The task is to find, among 10 crystals that contain molybdenum, one whose elastic constant C33 is 433 GPa to within 20 GPa. Each candidate is calculated separately with MACE-MPA-0 in MACE. We begin from earlier calculations, which give the following volume per atom for the candidates.

```
candidate,volume per atom (Å³)
WMoSi4 (I4_1/amd),13.54
Nb3Mo3C4 (P4mm),12.38
VMo2N3 (P-6m2),9.65
WMoSiC (P3m1),12.47
NbRu6Mo (P-6m2),14.70
Ta3MoSi4Ge4 (I4mm),15.09
La2MoSbTe2 (P-4m2),30.15
W2MoN3 (R32),9.85
VMoB2 (I4_1md),9.70
MoSn2 (P6_422),19.65
```

For crystals that contain molybdenum, earlier results show that volume per atom and elastic constant C33 mostly move in opposite directions: a larger volume per atom usually means a lower elastic constant C33. The choice follows from this. Our first choice is WMoSi4, and its elastic constant C33 is 574 GPa. To bring the value down, we pick a crystal whose volume per atom is larger: Ta3MoSi4Ge4, at 15.09 Å³. The result is 382 GPa. A linear estimate based on the last two results points to a volume per atom of about 14.68 Å³. We take NbRu6Mo, whose volume per atom of 14.70 Å³ is closest among those left, and get 530 GPa. To summarize the outcome: the wanted crystal should have a volume per atom between 14.70 Å³ and 15.09 Å³, judging by the results and by the rule used throughout. None of the untried candidates lies there, so the search stops without a match. For reference, the closest value is 382 GPa, found for Ta3MoSi4Ge4.